Finding a target electron affinity among films that contain arsenic

We search 9 films that contain arsenic for an electron affinity of 3.90 eV within 0.03 eV, running WC in GPAW 26.7.0 for one candidate after another. All calculations start from structures relaxed with PBEsol. For each candidate, the band gap is already known from previous calculations:

\begin{tabular}{lrrr}
\hline
candidate & crystal structure & film & band gap (eV) \\
\hline
Cd2AsCl(11-20) & P3m1 & 4.4 Å & 1.76 \\
GaIn2As2P(010) & Cm & 6.2 Å & 0.42 \\
Al2Ga3AsP4(010) & Cm & 5.8 Å & 0.34 \\
In2AsN(11-20) & R3m & 7.7 Å & 0.36 \\
SrCd2SbAs(11-20) & – & 9 Å, As at the surface & 0.45 \\
In3SbAsP(100) & Imm2 & 10.9 Å & 0.54 \\
AlAs(10-10) & wurtzite & 6.9 Å & 1.53 \\
Ga2AsN(11-20) & – & 7 Å, As at the surface & 0.63 \\
Ga3As2P(100) & Pmn2\_1 & 4.0 Å & 1.64 \\
\hline
\end{tabular}

Previous results for films that contain arsenic show band gap and electron affinity moving in opposite directions in most cases, with a larger band gap usually paired with a smaller electron affinity. This guides the selection.

First, In2AsN(11-20) is calculated, giving an electron affinity of 4.38 eV. That is too high, so a crystal with a larger band gap comes next: Ga2AsN(11-20), with a band gap of 0.63 eV. It gives 4.30 eV. The result is above the target. We move to a larger band gap and try AlAs(10-10) (1.53 eV), which gives 3.89 eV. With this result, the sought crystal is found and the search is complete.